This section determines, by r2SCAN+rVV10 calculations in VASP, the pressure for which the lattice parameter a of BP (wurtzite) is 3.1757 Å, within 0.0020 Å. Runs are restricted to the settings 0, 1.5, 3 and 6 GPa.

A first calculation at 0 GPa gives a value of 3.1838 Å. At this stage the result was too high. It is known that pressure usually shortens the lattice parameters. Accordingly, the search moved to 3 GPa, where the calculated value was 3.1658 Å. A linear estimate from the last two runs places the target near 1.4 GPa. The closest available setting is 1.5 GPa, which gives 3.1747 Å. This result lies within the tolerance, and the search ended.